## Finding the biaxial strain in the (0001) plane that gives GaIn3Se2S2 (P3m1) the minimum direct gap I want

The question is at which biaxial strain in the (0001) plane the minimum direct gap of GaIn3Se2S2 (P3m1) reaches 1.331 eV, within 0.050 eV, and HSE06@PBE calculations in GPAW 26.7.0 are used to find it. The crystal structures were relaxed beforehand with PBE+D3(BJ). Only -3, -1.5, 0 and +1.5 % are available as settings for the runs.

Starting at -1.5 %, the calculation yields 1.609 eV. The result lies above the target, and a second run at 0 % is needed to see which way the value moves. It comes out at 1.302 eV. This is close enough to the target of 1.331 eV, and the search ends after two runs.